Which of the crystals that contain thallium has the wanted bulk modulus

Among 13 crystals that contain thallium, we look for a bulk modulus of 41.14 GPa within 4.00 GPa. Candidates are run one after another, with PET-OMat-S in UPET. Here is the formation energy of each candidate, taken from earlier calculations.

```
candidate    structure  formation energy (eV/atom)
TlIr2Pb2         P-3m1                       0.354
InTlCu2S4          I-4                      -0.363
LiTlCuAu         F-43m                      -0.163
TlIr2Ge2         P-3m1                       0.091
TlIr2Si2         P-3m1                       0.016
InTlCu2Se4         I-4                      -0.334
Lu3TlC           Pm-3m                      -0.553
La3ZnTl2         P-3m1                      -0.374
TlIr2Sn2         P-3m1                       0.036
RbTl6Au4         P-6m2                      -0.123
MgTl2C2          P-3m1                       1.255
LaTl3       Cu3Au type                      -0.382
LuTlTe2           R-3m                      -1.016
```

We use a trend from earlier results for crystals that contain thallium: where the formation energy is higher, the bulk modulus is mostly higher.

We calculate TlIr2Ge2 first and get 132.83 GPa. Too high. Next is LuTlTe2, whose formation energy is lower, at -1.016 eV/atom. The result is 31.24 GPa. Too low. Next is LaTl3, whose formation energy is higher, at -0.382 eV/atom. The result is 43.30 GPa. This crystal fits, and the search is done after three runs.